Finding the biaxial strain in the (100) plane that gives LiLa2RuO6 (P2_1/c) a set strain normal to the plane

The question is which biaxial strain in the (100) plane brings the strain normal to the plane of LiLa2RuO6 (P2_1/c) to −1.0 %, within 0.1 %. Each run uses PBE in VASP 6.6.1. The search is limited to runs at -1.5, -0.75, +0.75 and +1.5 %.

A first calculation at −0.75 % yields 0.5 %. The current value is too high. As a crystal that is stretched in a plane usually gets thinner across it, the search steps to +0.75 % and obtains −0.5 %. A linear estimate from the last two runs puts the target near +1.50 %. The closest setting, +1.5 %, yields −1.0 %. That is close enough to −1.0 %, within tolerance, so no further run is made.